**Finding the biaxial strain in the (0001) plane that gives Nb5MoC3N3 (P3m1) a chosen in-plane stress**

We want to find the biaxial strain in the (0001) plane at which Nb5MoC3N3 (P3m1) has an in-plane stress of −4.372 GPa, give or take 1.000 GPa. The runs use PBE in VASP. We can run the calculation at -1.5, -0.75, +0.75 and +1.5 %, and at no other setting.

A first run at +0.75 % yields 4.632 GPa. The result so far is too high, and more stretching needs more tensile stress. On that basis the search continues with −1.5 %, which returns −10.157 GPa. A linear estimate from the last two runs puts the target near −0.62 %. We run at −0.75 %, the closest setting available, and get −4.929 GPa. That is close enough to the target of −4.372 GPa, and the search stops after three runs.

The following table gathers the runs described so far, in the sequence in which they were made.

```
strain (%)  in-plane stress (GPa)
0.75                        4.632
−1.5                      −10.157
−0.75                      −4.929
```